### Adjustment of the density of Sr2MnO3 (C2/c) through the biaxial strain in the (001) plane

The biaxial strain in the (001) plane at which the density of Sr2MnO3 (C2/c) reaches 5.032 g/cm³, within 0.010 g/cm³, is determined from calculations with r2SCAN in VASP. Runs can be carried out at -2, -1, 0, +1 and +2 % and at no other settings.

The initial run is performed at 0 % and gives 4.922 g/cm³. Because stretching a crystal usually lowers its density, and the current value is too low, the search was moved to -1 %. There, 4.980 g/cm³ was obtained. Assuming a linear dependence between the last two points, the target would be reached at about -1.9 %. At -2 %, the nearest setting available, 5.034 g/cm³ is obtained. Since the deviation from 5.032 g/cm³ is within the tolerance, this setting was accepted and the search was terminated after three runs.